Question: which of 9 point defects in crystals that contain hafnium has a change in volume per atom of 2.285 %, within 0.100 %? Method: rev-vdW-DF2 in VASP, one candidate per run.

The distances to the site's neighbours of the candidates come from earlier calculations. They are as follows.

```
candidate     crystal structure                      defect  mean distance to neighbours (Å)
Hf2Mo2Te3Se5               P3m1                     6.67% I                           2.7919
HfS2                  CdI2 type   P-doped, cell of 27 atoms                           2.5635
ZrHfTeSe3                  P3m1  Bi-doped, cell of 24 atoms                           3.0714
HfSnSe2S2                  P3m1  Fe-doped, cell of 24 atoms                           2.4525
ZrHfTa2Se8                 P2/m                    6.25% As                           2.6274
HfTiS4                     P3m1  In-doped, cell of 24 atoms                           2.6077
Hf2Se3S                    P3m1  Bi-doped, cell of 24 atoms                           2.8338
HfTaSe4                   P-3m1  Nb-doped, cell of 24 atoms                           2.6383
Zr2HfS6                   P-3m1  Ti-doped, cell of 36 atoms                           2.4708
```

For point defects in crystals that contain hafnium, the distance to the site's neighbours and the change in volume per atom mostly rise together. Earlier results show this. The choice of the next candidate follows it.

1. Nb-doped HfTaSe4 is calculated first. It gives -0.025 %.
2. Below the target. The search turns to Bi-doped Hf2Se3S, whose distance to the site's neighbours is 2.8338 Å, a larger value. Its result is 2.336 %.

The crystal meets the target. No further candidates are needed.